The aim is to find, among 12 crystals that contain antimony, a crystal whose net spin moment per atom equals 0.6 μB to within 0.1 μB. Candidates are evaluated successively by PBEsol calculations with Quantum ESPRESSO 7.5. The following table gives the density of states near the Fermi level of the candidates, taken from previous calculations.

| candidate | DOS within 0.2 eV of the Fermi level (states/eV per atom) |
|---|---|
| MnSiSb2 (P3m1) | 0.490 |
| Co3Cu3Sb2 (P-4m2) | 0.910 |
| MnPt2Sb (Heusler) | 0.572 |
| AlFe3Ni3Sb (Amm2) | 0.800 |
| Mn3Cu3Sb2As (P3m1) | 0.494 |
| CoSb (P6/mmm) | 0.779 |
| CsFeSb (P4/nmm) | 1.169 |
| CrPtSb2 (P-3m1) | 0.598 |
| FePd6Sb (P4/mmm) | 0.660 |
| MnNiSb (half-Heusler) | 0.241 |
| VMnSb2 (P-3m1) | 0.884 |
| Mn2CdNiSb2 (R3m) | 0.531 |

The choice of the next candidate is informed by earlier results for crystals that contain antimony, in which the net spin moment per atom tends to be smaller where the density of states near the Fermi level is higher.

For the first candidate, CoSb, the calculation yields 0.2 μB. This result is too low, so a crystal with a lower density of states near the Fermi level is chosen next: MnPt2Sb, with a density of states near the Fermi level of 0.572 states/eV per atom. It gives 1.1 μB. A linear estimate from the two most recent results suggests a density of states near the Fermi level of approximately 0.687 states/eV per atom. The nearest remaining candidate is FePd6Sb, with 0.660 states/eV per atom, which yields 0.6 μB. Its result meets the target of 0.6 μB, so this is the crystal that was looked for.